## Adjusting strain along [010] under uniaxial stress to reach a specified minimum direct gap in SiGeN2O (Cc)

For SiGeN2O (Cc), the strain along [010] under uniaxial stress is varied until the minimum direct gap comes to 3.29 eV, within 0.01 eV. The calculations use BLYP in SIESTA. The choice of setting is restricted to -2, -1, 0, +1 and +2 %.

Run 1, at -2 %: 3.47 eV.

The value from the first run, taken at a range limit, exceeds the target. The search continues on the one open side with 0 %, which gives 3.40 eV.

The last two results, joined by a straight line, reach the target at about +3.1 %. At +2 %, the nearest available setting, the result is 3.30 eV.

This matches the target within tolerance. Three runs in total.